**Searching films with (100) faces that contain chlorine for a target electron affinity**

The task is to find, among 8 films with (100) faces that contain chlorine, one with an electron affinity of 1.264 eV within 0.200 eV. Candidates are calculated one after another using r2SCAN in the unnamed plane-wave code. Earlier calculations give the mean nearest-neighbour distance of each candidate, as listed in the table below.

| candidate | crystal structure | film | mean nearest-neighbour distance (Å) |
|---|---|---|---|
| KAlClF3(100) | – | 7 Å, Cl at the surface | 1.9359 |
| SmClO(100) | P4/nmm | 3.9 Å | 2.4179 |
| SrBiClO2(100) | Cmcm | 5.7 Å | 2.3676 |
| LaClO(100) | P4/nmm | 6.2 Å | 2.5612 |
| SrCl2(100) | Pnnm | 9.9 Å | 2.8467 |
| Si3SnCl(100) | – | 13 Å, H-capped, Cl at the surface | 2.3001 |
| K2Na3Cl5(100) | I4/mmm | 8.4 Å | 2.8243 |
| Na4MgTe2Cl2(100) | I4/mmm | 11.8 Å | 2.7405 |

Previous work on films with (100) faces that contain chlorine shows that a larger mean nearest-neighbour distance mostly comes with a smaller electron affinity, which gives us a sensible order in which to try the candidates. Our first candidate, SrBiClO2(100), gives 3.514 eV. The value lies above the target, and the next choice is therefore K2Na3Cl5(100), with a larger mean nearest-neighbour distance of 2.8243 Å. Its result is 1.223 eV. That is within the tolerance, so the search ends here after two runs.